This search looks for the biaxial strain in the (001) plane that brings the strain normal to the plane of MgO (rock salt) to 1.089 %. A deviation of up to 0.100 % is accepted. All runs use PBE in Quantum ESPRESSO 7.5. Runs were possible only at the settings -1.6, -0.8, +0.8 and +1.6 %.

We begin at +0.8 %. The result is −0.525 %.

The result so far is too low. It is known that a crystal that is stretched in a plane usually gets thinner across it. The next run therefore uses −0.8 %. It gives 0.550 %.

The last two runs suggest, on a straight line, a setting of about −1.60 %. The closest available choice is −1.6 %, which gives 1.127 %.

The tolerance is met, and the search stops after three runs.

Each run mentioned so far appears in the table below. Rows follow the order in which the runs were made.

| strain (%) | normal strain (%) |
|---|---|
| 0.8 | −0.525 |
| −0.8 | 0.550 |
| −1.6 | 1.127 |